Question: at which biaxial strain in the (111) plane does the density of InP (zinc blende) reach 4.86 g/cm³, within 0.01 g/cm³? Calculations with PBEsol+D3(BJ) in GPAW are used to answer it. Only the following settings can be checked: -0.75, 0, +0.75 and +1.5 %.

First, at +1.5 %: 4.82 g/cm³. So far the value is too low, and stretching a crystal usually lowers its density. On that basis +0.75 % is next. Outcome: 4.86 g/cm³. Since this is within tolerance, the search ends after two runs.